Which of 12 crystals of space group C222 has a formation energy of -0.64 eV/atom, within 0.10 eV/atom? The formation energy is calculated for one candidate at a time with PBEsol in Quantum ESPRESSO. For each candidate, the mean nearest-neighbour distance is already known from previous calculations:

\begin{tabular}{lr}
\hline
candidate & mean nearest-neighbour distance (Å) \\
\hline
Al8Cu3Pt & 2.5302 \\
Ti2WSi6 & 2.5295 \\
WMo2Si6 & 2.5504 \\
Ta2MoSi6 & 2.5460 \\
Ge2BiSb3Se8 & 2.7805 \\
Cd3HgAs8 & 2.5334 \\
Hf3TiO8 & 1.9959 \\
HfSi3O8 & 1.8055 \\
Zr2HfTiS8 & 2.4527 \\
Zr3HfO8 & 2.0615 \\
ZrHfTi2O8 & 1.9781 \\
GaIn2Bi3 & 3.0476 \\
\hline
\end{tabular}

Earlier results for crystals of space group C222 show that those with a larger mean nearest-neighbour distance mostly have a higher formation energy. This guides the choice among the candidates. The first candidate is Zr3HfO8, with a formation energy of -3.53 eV/atom. To raise the result, we choose Ge2BiSb3Se8, whose mean nearest-neighbour distance of 2.7805 Å is larger. The calculation gives -0.18 eV/atom. Based on a straight line through the last two values, the target lies at a mean nearest-neighbour distance of approximately 2.6818 Å. The closest candidate not yet calculated is WMo2Si6, at 2.5504 Å, and its result is -0.51 eV/atom. The last two results, joined by a straight line, reach the target at a mean nearest-neighbour distance of about 2.4598 Å. Next comes Zr2HfTiS8, the closest left at 2.4527 Å, which gives -1.41 eV/atom. A straight line through the last two results puts the target at a mean nearest-neighbour distance of about 2.5363 Å. Of the remaining candidates, Cd3HgAs8 comes nearest, with 2.5334 Å, and it gives -0.01 eV/atom. Based on a straight line through the last two values, the target lies at a mean nearest-neighbour distance of approximately 2.4971 Å. The closest candidate not yet calculated is Ti2WSi6, at 2.5295 Å, and its result is -0.61 eV/atom. The search stops here, since this crystal meets the requirement. It took six runs.